**Screening crystals of four elements by minimum direct gap**

Among 14 crystals of four elements, the aim was a minimum direct gap of 1.7 eV to within 0.1 eV. Each candidate was calculated in turn with PBEsol in VASP 6.6.1. Earlier calculations had given the mean nearest-neighbour distance for every candidate, as listed below.

\begin{tabular}{lrr}
\hline
candidate & structure & mean nearest-neighbour distance (Å) \\
\hline
CdPb2SeS2 & P-3m1 & 2.8636 \\
Mg2BeCd4Se7 & R3m & 2.5196 \\
CaZrAu2S4 & Pc & 2.3916 \\
MgTiAl2O6 & R-3 & 1.8744 \\
NaNb2HO6 & R3 & 1.7723 \\
NaAgB2Se4 & I422 & 2.2564 \\
Sc3GaInN5 & R3m & 2.2172 \\
AlGaIn2Sb4 & I-4 & 2.6976 \\
Ba3HfTi2O9 & P4/mmm & 2.1627 \\
Sc3Al4GaN8 & Cm & 1.9328 \\
NaLi3H8N4 & C2 & 1.3106 \\
CaMg2CdTe4 & Cm & 2.8210 \\
AlGa4As4P & R3m & 2.4209 \\
CsAgPb2Br6 & P4/mmm & 3.0895 \\
\hline
\end{tabular}

Among crystals of four elements, earlier results had shown that the minimum direct gap was mostly smaller where the mean nearest-neighbour distance was larger. We used this to pick candidates.

We started with CdPb2SeS2, which gave 0.7 eV.

To bring the value up, we picked CaZrAu2S4, with a smaller mean nearest-neighbour distance of 2.3916 Å, and obtained 1.3 eV.

From a straight line through the two latest results, the target lay near a mean nearest-neighbour distance of 2.0769 Å. We took Ba3HfTi2O9, at 2.1627 Å, and obtained 1.9 eV.

The linear estimate pointed to a mean nearest-neighbour distance of about 2.2390 Å. Among the remaining candidates, NaAgB2Se4 was nearest with 2.2564 Å, and it gave 1.0 eV.

This was too low, so the next candidate had a smaller mean nearest-neighbour distance: Sc3GaInN5, at 2.2172 Å. It gave 1.7 eV.

The target of 1.7 eV was met by Sc3GaInN5, which gave 1.7 eV.